## The biaxial strain in the (0001) plane at which HgTe (P3_221) reaches a target density

At which biaxial strain in the (0001) plane does the density of HgTe (P3_221) come to 8.174 g/cm³, within 0.006 g/cm³? Calculations with SevenNet-0 in SevenNet 0.13.0 are used to answer this. Calculations are available only at the following settings: -0.5, 0, +0.5 and +1 %.

The search begins at 0 %, which gives 8.218 g/cm³. The next run uses +0.5 % and gives 8.173 g/cm³. This choice follows from the value so far being too high, since stretching a crystal usually lowers its density.

The result agrees with the target of 8.174 g/cm³ within the tolerance, so the search stops here. An interpolation between the runs places exactly 8.174 g/cm³ at about +0.489 %.